The question was which of 13 films with (11-20) faces comes to a minimum direct gap of 2.910 eV, within 0.100 eV. I calculated the minimum direct gap one candidate at a time with AM05 in SIESTA.

Earlier calculations give the mean nearest-neighbour distance for every candidate, and I have collected these in the following table.

```
candidate            crystal structure                    film  mean nearest-neighbour distance (Å)
Cd3Hg3Te2S4(11-20)                   –   7 Å, S at the surface                                 2.64
Zn3Cd2S5(11-20)                    R3m                   3.9 Å                                 2.31
Hg2TeS(11-20)                      R3m                   6.6 Å                                 2.59
Cd3Hg3Te2Se4(11-20)                  –  7 Å, Se at the surface                                 2.71
SbAs(11-20)                        R3m                  10.1 Å                                 2.65
ZnTe(11-20)                   wurtzite                  12.8 Å                                 2.63
NaBiSeS(11-20)                     R3m                   4.1 Å                                 2.64
CsClO3(11-20)                      R3m                   9.5 Å                                 1.86
GaIn2Sb3(11-20)                   P3m1                   4.5 Å                                 2.72
Cd2Si2SbP3(11-20)                    –  8 Å, Sb at the surface                                 2.34
KYS2(11-20)                       R-3m                   6.1 Å                                 2.76
LaLuO3(11-20)                     P3m1                   5.6 Å                                 2.17
LiTaO3(11-20)                      R-3                  10.5 Å                                 1.92
```

In earlier results for films with (11-20) faces, the ones with a larger mean nearest-neighbour distance mostly have a smaller minimum direct gap, so I picked candidates with that in mind.

1. The first candidate was SbAs(11-20), with a minimum direct gap of 0.224 eV.
2. That is too low, so next I took a crystal with a smaller mean nearest-neighbour distance: LaLuO3(11-20), whose mean nearest-neighbour distance is 2.17 Å. It gave 3.342 eV.
3. The last two results, joined by a straight line, point to a mean nearest-neighbour distance of about 2.24 Å. Among the remaining crystals Zn3Cd2S5(11-20) is closest, with 2.31 Å, and it gave 2.910 eV.

This is therefore the crystal the search was meant to find, reached after three runs.